Search log for AlN (wurtzite): which biaxial strain in the (0001) plane gives a mean nearest-neighbour distance of 1.920 Å, with a tolerance of 0.002 Å? Each point is a PBE calculation in Quantum ESPRESSO. Available settings for the runs: -2, -1, 0, +1 and +2 %, and no others.

The search starts at 0 %, which gives 1.904 Å.

Current result is too low, and stretching a crystal usually moves its atoms apart. That points to +1 %, which comes out at 1.916 Å.

Not far enough yet. Continuing to +2 % yields 1.921 Å.

That is within tolerance, so the search stops here.

By interpolation, the setting for exactly 1.920 Å is about +1.80 %.